A search over biaxial strain in the (001) plane for a target volume per atom in Bi3SbTe6 (Pm)

Aim of this experiment: find the biaxial strain in the (001) plane that brings the volume per atom of Bi3SbTe6 (Pm) to 32.7 Å³ (tolerance 0.1 Å³). Method: PBE+D3(BJ), as implemented in the unnamed code. Keep in mind that calculations are possible at -1.5, 0, +1.5 and +3 % and at no other settings.

We start at 0 % and obtain 33.2 Å³. Known from physics: stretching a crystal usually gives it more volume. With the current value too high, the search moves to −1.5 % and obtains 32.7 Å³. Since this value is within the tolerance, we stop here, after two runs.